The aim is to find, among 12 crystals of space group Fm-3m that contain oxygen, one whose band gap is 2.341 eV to within 0.100 eV. Each candidate is calculated in turn with WC, using SIESTA.

Earlier calculations give the formation energy of each candidate, listed below.

```
candidate  formation energy (eV/atom)
Sr2TiPbO6                      -2.613
BaSrZr2O6                      -3.493
Ca2LiOsO6                      -2.174
Sr2TiSnO6                      -2.861
Ca2AgOsO6                      -1.581
Ba2LaAsO6                      -2.652
BaSrHf2O6                      -3.581
Ba2LiRuO6                      -2.105
ScTaPb2O6                      -2.599
Ba2ZrTiO6                      -3.463
K2TaBiO6                       -1.960
Ba2TiNbO6                      -3.235
```

Earlier results for crystals of space group Fm-3m that contain oxygen show that those with a higher formation energy mostly have a smaller band gap, which helps choose where to look next.

Our first calculation is for Ca2LiOsO6 and gives 0.000 eV.

That is too low, so a crystal with a lower formation energy is next: Ba2TiNbO6, whose formation energy is -3.235 eV/atom. It gives 0.000 eV.

Below the target. BaSrHf2O6 has a lower formation energy, -3.581 eV/atom, and gives 3.558 eV.

A linear estimate based on the last two results gives a formation energy of roughly -3.463 eV/atom. Among those left, Ba2ZrTiO6 is closest at -3.463 eV/atom. Its result is 2.293 eV.

That fits the target of 2.341 eV, so this crystal is the answer.